### Searching crystals of three elements for a wanted band gap

Our aim was to find a candidate among 9 crystals of three elements with a band gap within 0.10 eV of 0.72 eV. The calculations were done one crystal at a time in CP2K with PBE+D3. Before these calculations, the crystal structures had been relaxed with PBE. The known mean atomic mass values of the candidates are these:

| candidate | mean atomic mass (u) |
|---|---|
| Si2GeSb4 (P2_1/m) | 88 |
| Cd3HgO4 (C2/m) | 75 |
| SnCO4 (I-4) | 32 |
| Cd5SeS4 (R3m) | 77 |
| KNa3Se2 (C2/m) | 44 |
| GaInAs2 (R3m) | 84 |
| Ga2In3P5 (I-4m2) | 64 |
| Ag4I3Cl (Pm-3m) | 106 |
| Mg3PbF8 (Cmmm) | 36 |

To pick candidates, we used a trend from earlier results for crystals of three elements. There, a higher mean atomic mass mostly comes with a smaller band gap.

The first candidate is Mg3PbF8, and its band gap comes out as 3.76 eV. The value is above the target, so we picked Si2GeSb4, which has a higher mean atomic mass (88 u). Its result is 0.00 eV. The linear estimate from the last two results is a mean atomic mass of about 78 u. We chose Cd5SeS4, the nearest of those left at 77 u, and got 0.66 eV. That is close enough, so this is the one.